Finding the biaxial strain in the (001) plane that gives Hf2CN (P4/mmm) a chosen mean nearest-neighbour distance

Suppose we need the mean nearest-neighbour distance of Hf2CN (P4/mmm) to be 2.266 Å, within 0.003 Å. We find the biaxial strain in the (001) plane that achieves this by calculating with revTPSS in VASP at one setting after another. Keep in mind that the search is limited to the settings -2.4, -1.6, -0.8 and 0 %, because runs can only be carried out at these.

At 0 %, the starting point, the calculation yields 2.282 Å.

The result so far is too high. Since stretching a crystal usually moves its atoms apart, the next setting should lie on the side that corrects this, so we ran -0.8 %, which gave 2.265 Å.

This result meets the target within the tolerance, so we stopped the search at this point.

An interpolation between the runs suggests that about -0.753 % would give exactly 2.266 Å.